### Searching for a wanted minimum direct gap across crystals that contain carbon

The task is to pick, from 13 crystals that contain carbon, a crystal whose minimum direct gap is 1.0 eV, give or take 0.1 eV. Each candidate is calculated in turn with rev-vdW-DF2, using Quantum ESPRESSO. The following table gives one value per candidate: its formation energy, as found in earlier calculations.

```
candidate	formation energy (eV/atom)
SnC (zinc blende)	0.75
SiC (wurtzite)	-0.29
TiPbSeC (R3m)	0.07
B2SeC (R3m)	0.19
SiSnC2 (P-3m1)	0.84
SiSnC2 (P-6m2)	1.07
SiC (zinc blende)	-0.29
SiC (P6_3/mmc)	0.26
GeSiC2 (P-3m1)	0.51
GeSnC2 (P-6m2)	1.20
Si3C5 (Cm)	0.63
SiC (R3m)	0.26
SnC (wurtzite)	0.75
```

Earlier results for crystals that contain carbon show that those with a higher formation energy mostly have a smaller minimum direct gap. We can use this to guide our choice among the candidates. First we take SiC (zinc blende), for which the minimum direct gap is 4.6 eV. To bring the value down, a crystal with a higher formation energy is needed. SiSnC2 (P-6m2), with a formation energy of 1.07 eV/atom, gives 0.7 eV. The last two results define a straight line, and that line meets the target at a formation energy of about 0.97 eV/atom. Of the remaining candidates, SiSnC2 (P-3m1), with 0.84 eV/atom, is the best match. It gives 1.0 eV. This lies close enough to 1.0 eV, so the search ends with this crystal after three runs.